This entry looks for the biaxial strain in the (110) plane at which TaNbC2 (P4/mmm) has a volume per atom of 11.347 Å³, within 0.030 Å³. The runs use PBEsol in VASP. Calculations can be run at -1, 0, +1 and +2 % and at no other settings.

First run: 10.982 Å³ at 0 %.
So far the result is too low. Since stretching a crystal usually gives it more volume, the search moves to +2 %. The value there is 11.340 Å³.
The search ends here, after two runs. The result is within the tolerance.